Here the question was which of 10 crystals of space group Pmmm reaches a mean nearest-neighbour distance of 2.57 Å, to within 0.03 Å. The candidates were done one after another with PET-OMat-S in UPET 0.3.1. The table below gives the mean atomic mass of each candidate, which was known in advance.

| candidate | mean atomic mass (u) |
|---|---|
| MnNi2Pd | 69.69 |
| TiNbGe2 | 71.51 |
| HfTi2VSi4 | 54.69 |
| Mg3CdTe2Se2 | 74.81 |
| Pb2TeSe | 155.24 |
| TiTaGe2 | 93.52 |
| Ca3Y3Sn2 | 78.05 |
| ScCrH2 | 24.74 |
| Mn2FeNi3 | 56.97 |
| RhIrWMo | 143.73 |

The choice is guided by earlier results for crystals of space group Pmmm: in those, a higher mean atomic mass mostly came with a larger mean nearest-neighbour distance.

I started with TiTaGe2, which gives 2.79 Å. Too high, so the next choice is a crystal whose mean atomic mass is lower. That is TiNbGe2, at 71.51 u, and it comes out at 2.65 Å. Drawing a straight line through the last two points, the target should lie near a mean atomic mass of 58.93 u. The closest remaining candidate is Mn2FeNi3 at 56.97 u, which gives 2.51 Å. The last two results, joined by a straight line, reach the target at a mean atomic mass near 63.20 u. MnNi2Pd is the nearest remaining candidate, at 69.69 u, and comes out at 2.56 Å. This is close enough to the target of 2.57 Å, so the search ends here, after four runs.